# Screening crystals that contain iron for a target maximum instantaneous d-shell moment

We are looking for a crystal among 11 crystals that contain iron whose maximum instantaneous d-shell moment is 3.4 μB, to within 0.1 μB. Each candidate is calculated with PBEsol+DMFT in w2dynamics, one after the other. We did not relax the structures with the same method. They had been relaxed with r2SCAN before these calculations. DMFT describes the paramagnet at 600 K. Earlier calculations already give the maximum lasting d-shell moment for every candidate. These values are collected here.

| candidate | structure | max. lasting moment of a d shell (μB) |
|---|---|---|
| Fe2PtPb | F-43m | 2.73 |
| FeSn | P6/mmm | 1.58 |
| Fe3As | P6_3/mmc | 1.83 |
| TlFeAg2S4 | I-4 | 3.27 |
| FePb2 | I4/mcm | 2.43 |
| Ba2FeF6 | I4/mmm | 3.90 |
| BiFeO3 | R3c | 4.68 |
| FeNi3 | Cu3Au type | 2.56 |
| Fe4Co2SiGe | P-4m2 | 2.48 |
| AlFeCo2 | Heusler | 2.55 |
| CaFeSbF | P4/nmm | 3.18 |

A useful guide comes from earlier results for crystals that contain iron: where the maximum lasting d-shell moment is larger, the maximum instantaneous d-shell moment is mostly larger as well.

Our first calculation was for Fe3As. Its maximum instantaneous d-shell moment is 2.4 μB. The target lies higher, so we went to a crystal with a larger maximum lasting d-shell moment: CaFeSbF, at 3.18 μB, which gives 3.3 μB. With this value inside the tolerance, the search is complete and this crystal is the answer.